Which biaxial strain in its plane gives Sb2SeSI2 (single layer) a minimum direct gap of 1.763 eV, to within 0.009 eV? Runs with PBE+D3 in Quantum ESPRESSO settle the question. Before these calculations, another method, PBE+D3(BJ), relaxed the structures. For this task, you pick your runs from -3, -1.5, 0, +1.5 and +3 % and from nothing else.

At +3 %, the first calculation yields 1.632 eV. Since the first run sits at an end of the available range and falls short of the target, the search continues on the one side that is left. The next run uses +1.5 % and gives 1.700 eV. The last two runs, joined by a straight line, suggest about +0.1 %. The closest available choice is 0 %, and it yields 1.757 eV. This lies within the tolerance, so the search stops.